The pressure at which AlB3N4 (Imm2) attains a given minimum direct gap

The question is at which pressure the minimum direct gap of AlB3N4 (Imm2) reaches 2.711 eV, within 0.005 eV. Calculations with PBE+D3(BJ) in GPAW 26.7.0 answer it. Calculations are available only at 0, 0.5, 1, 1.5 and 2 GPa.

The first run, at 0.5 GPa, gives 2.738 eV. The value exceeds the target, and the way to go is not yet known. A run at 1.5 GPa gives 2.690 eV. A linear estimate from the last two runs puts the target near 1.06 GPa. The closest setting available is 1 GPa, which gives 2.713 eV. With this value inside the tolerance, no further runs are needed.